Goal: a density of 7.168 g/cm³ (within 0.010 g/cm³) for ZrHfNb2O8 (Pmm2), to be reached by adjusting the biaxial strain in the (001) plane. All runs used PBE in CP2K 2026.2. Runs were possible only at 0, +0.75, +1.5 and +2.25 %.

Started at 0 %. Result: 7.251 g/cm³. So far the result was too high. It is known that stretching a crystal usually lowers its density. On that basis +0.75 % was chosen next. It gave 7.172 g/cm³. The result lay within the tolerance, so the search stopped there.